# Selection of a crystal by shear modulus from crystals of space group C2/m

Calculations with MACE-MPA-0+D3(BJ) in MACE were made for one candidate after another, to find among 11 crystals of space group C2/m one with a shear modulus of 12 GPa within 3 GPa.

The mean nearest-neighbour distance of each candidate was known from earlier calculations and is listed in the table below.

| candidate | mean nearest-neighbour distance (Å) |
|---|---|
| Bi4Te4SeS | 3.032 |
| Zr3Se4S2 | 2.612 |
| Sc2AlGa2N5 | 2.062 |
| Hf2Zn2GeO8 | 1.968 |
| Ga2Se5 | 2.437 |
| YScIn2N4 | 2.293 |
| LaMg2TaO6 | 2.014 |
| Sc2InCu3O6 | 1.915 |
| HfTiSn2S8 | 2.492 |
| LiAsBr4 | 2.659 |
| WMoTeSe3 | 2.564 |

In earlier results for crystals of space group C2/m, those with a larger mean nearest-neighbour distance had mostly shown a lower shear modulus. The candidates were selected on this basis. The first candidate was Zr3Se4S2, with a shear modulus of 25 GPa. This was too high, so a crystal with a larger mean nearest-neighbour distance came next: LiAsBr4, with 2.659 Å. It gave 10 GPa. The result matched the target of 12 GPa within the tolerance, so this crystal was the one sought.